### Screening crystals with the cubic perovskite structure for a target band gap

The target is a band gap of 4.296 eV within 0.100 eV. Candidates are 11 crystals with the cubic perovskite structure, calculated successively with mBJ in VASP 6.6.1. Before these calculations, each structure was relaxed with HSE06. Each candidate's mean atomic mass is available beforehand:

```
candidate  mean atomic mass (u)
GeSnO3                    47.87
HfGeO3                    59.82
TiGeO3                    33.70
ZrGeO3                    42.37
BaSiO3                    42.68
LaAlO3                    42.78
SiPbO3                    56.66
SrSiO3                    32.74
BaSnO3                    60.81
LaYO3                     55.16
LaInO3                    60.35
```

Earlier results show that crystals with the cubic perovskite structure with a higher mean atomic mass mostly have a smaller band gap. The selection follows this trend. The calculation begins with GeSnO3 and yields 2.837 eV. The value is too low. SrSiO3, with a lower mean atomic mass (32.74 u), gives 4.285 eV. The search stops here: this is the crystal sought.